Here is the question. Which of these 10 crystals of two elements has a minimum direct gap of 3.2 eV, within 0.3 eV? We calculate the minimum direct gap one candidate at a time, with PBE+D3 in PySCF. Before these calculations, the crystal structures had been relaxed. The method for that was PBEsol. Each candidate comes with a known mean atomic mass. The table shows these values.

```
candidate	structure	mean atomic mass (u)
AlSb	zinc blende	74
BaTe	rock salt	132
InP	zinc blende	73
SiO2	P6_222	20
KC	Immm	26
GaP	zinc blende	50
Sn3N4	Fd-3m	59
SiO2	P3_221	20
GeO2	rutile	35
LiF	rock salt	13
```

Earlier results for crystals of two elements show a trend. Those with a higher mean atomic mass mostly have a smaller minimum direct gap. We use this to guide the choice.

Take SiO2 (P6_222) first. It gives 7.0 eV. The result is too high, so the next mean atomic mass should be higher. Sn3N4 has 59 u. It gives 0.6 eV. The last two results define a straight line. That line reaches the target near a mean atomic mass of 43 u. So we take GaP, at 50 u, and get 1.8 eV. Fit a line through the two latest results. It suggests a mean atomic mass of roughly 40 u. Among the rest, GeO2 is closest with 35 u. That gives 1.5 eV. The result for GeO2 moved away from the target. That goes against the rule of thumb. So the mean atomic mass is not all that matters. We fell short. So we pick KC, which has a lower mean atomic mass of 26 u. The result is 3.1 eV. This is close enough to 3.2 eV. So this crystal is the one we wanted.